## A target density among crystals of two elements

Among 11 crystals of two elements, one with a density of 9.579 g/cm³, within 0.200 g/cm³, is wanted. Calculations with revPBE+D3 in VASP treat one candidate at a time.

We know the mean atomic mass of all candidates beforehand. It is given in the table.

```
candidate,structure,mean atomic mass (u)
MoSe2,P6_3/mmc,85
TaS2,CdI2 type,82
ZnS,P6_3mc,49
AlN,rock salt,20
Mg3Sb2,P-3m1,63
BN,R3m,12
SnO2,rutile,50
PdBi2,C2/m,175
InHg,rock salt,158
BeTe,zinc blende,68
ZnS,wurtzite,49
```

In earlier results for crystals of two elements, the mean atomic mass and the density mostly rise together, so a higher mean atomic mass points to a higher density. This rule informs the choice. The first candidate is MoSe2. Its density comes out as 6.849 g/cm³. Too low a result points to a crystal with a higher mean atomic mass. The choice is InHg, with 158 u. It yields 9.603 g/cm³. This value is close enough to the target of 9.579 g/cm³. The search among the crystals ends here.